**Protocol: the pressure needed for a target effective hole mass of HfSnO4 (P-4m2)**

The question is at which pressure the effective hole mass of HfSnO4 (P-4m2) reaches 1.459 mₑ, within 0.010 mₑ. I answer it with PBEsol calculations in GPAW. The protocol allows runs at 0, 3, 6, 9 and 12 GPa and at no other settings.

I start at 0 GPa. The result is 1.630 mₑ. Because the starting setting was already at the edge of the range and its result was too high, the search can only move in one direction. I take 3 GPa and obtain 1.573 mₑ. From a straight line through the last two results, I expect the target near 9.0 GPa. At 9 GPa, the nearest setting I can use, the result is 1.460 mₑ. The result lies within the tolerance. I end the search after three runs.

I list the complete sequence of runs below, in the order in which I performed them.

| pressure (GPa) | hole mass (mₑ) |
|---|---|
| 0 | 1.630 |
| 3 | 1.573 |
| 9 | 1.460 |